Using r2SCAN+rVV10 in VASP, I searched for the biaxial strain in the (0001) plane that brings the in-plane stress of Cu (hcp) to 2.329 GPa, within 0.500 GPa. The available settings are -1.6, -0.8, +0.8 and +1.6 %. No runs are possible between or beyond these values.

The first run, at +1.6 %, gave 4.862 GPa. The current value is too high. More stretching needs more tensile stress, so I chose +0.8 % as the next setting. It gave 2.580 GPa. Since this lies within the tolerance, no further runs were needed. The search took two runs in total.